Which of 10 crystals of space group Cm has a transverse speed of sound of 2.197 km/s, within 0.040 km/s? Calculations with SevenNet-0+D3(BJ) in SevenNet answer this, one candidate at a time.

The volume per atom of each candidate is already known from earlier calculations and is listed in the following table.

| candidate | volume per atom (Å³) |
|---|---|
| MgZnGeO4 | 12.03 |
| Lu2AlGaO6 | 12.00 |
| AlGaInP3 | 21.80 |
| Zn3CdO4 | 13.19 |
| MgZnSiO4 | 11.24 |
| ZrTi3S4O4 | 18.64 |
| Sc2Cd3SnO8 | 14.07 |
| Ga4GeSb2Te | 27.77 |
| Mg2ZnCd2HgO6 | 14.34 |
| Sc2SiGeO7 | 12.11 |

Earlier results for crystals of space group Cm show that those with a larger volume per atom mostly have a lower transverse speed of sound. This guides the choice among the candidates. We begin with MgZnSiO4, for which the calculation gives 2.927 km/s. To bring the result down, a crystal with a larger volume per atom is chosen, namely ZrTi3S4O4 at 18.64 Å³, and it yields 2.183 km/s. The value lies within the tolerance, so this is the crystal the search was meant to find.